### Notes on thickness of a film with (001) faces and the target minimum direct gap of TiO2 (I4_1/amd)

Target: a minimum direct gap of 2.19 eV for TiO2 (I4_1/amd), within 0.01 eV. To get there, the thickness of a film with (001) faces is changed and each run is calculated in GPAW 26.7.0 with rSCAN. Structures used here were first relaxed at the LDA level. The available settings are 7.1, 9.5, 11.8 and 14.2 Å, and no others can be run.

Run 1, at 11.8 Å, yields 2.21 eV.

The value is above the target. To learn the direction, 7.1 Å is tried next and gives 2.32 eV.

Wrong direction. The next run goes to the other side, 14.2 Å, and gives 2.19 eV.

That is within the tolerance of the target, so the search stops here.